Among 12 crystals of space group Pm-3m that contain fluorine, one with a bulk modulus of 21.4 GPa, within 3.0 GPa, was sought. Each candidate was calculated in turn with PET-OMAD-S in UPET. Each candidate's mean nearest-neighbour distance, known from previous calculations, is shown in the table below.

\begin{tabular}{lr}
\hline
candidate & mean nearest-neighbour distance (Å) \\
\hline
CsK3F4 & 2.7672 \\
Cs3LiF4 & 2.8776 \\
SrCa3F8 & 2.3723 \\
CaCd3F8 & 2.3378 \\
Cs4ClF3 & 3.1469 \\
Rb4Br3F & 3.3311 \\
KNa3F4 & 2.4404 \\
Rb4I3F & 3.5368 \\
Sr3CaF8 & 2.4171 \\
K4BrF3 & 2.9042 \\
K4HF3 & 2.6779 \\
Na4Br3F & 2.8693 \\
\hline
\end{tabular}

Among crystals of space group Pm-3m that contain fluorine, earlier results had shown that the bulk modulus was mostly lower where the mean nearest-neighbour distance was larger. The candidates were picked with this in mind. Cs3LiF4 came first and gave a bulk modulus of 25.8 GPa. Being too high, the result pointed to a larger mean nearest-neighbour distance. K4BrF3 (2.9042 Å) was calculated next and gave 21.5 GPa. This was the crystal that was sought, and the search stopped after two runs.